## Ru4SiGe3 (R3): biaxial strain in the (0001) plane required for a given volume per atom

Objective: a volume per atom of 13.706 Å³ ± 0.020 Å³ for Ru4SiGe3 (R3), reached by adjusting the biaxial strain in the (0001) plane. Method: r2SCAN, run in VASP 6.6.1. The available settings are limited to -2.25, -1.5, -0.75 and 0 %, and no runs are possible in between.

A first run at 0 % gives a value of 14.010 Å³.

Status: the value is too high. It is known that stretching a crystal usually gives it more volume. Setting -1.5 % lies on the side this indicates, and its result is 13.717 Å³. This agrees with the target within tolerance, which ends the search.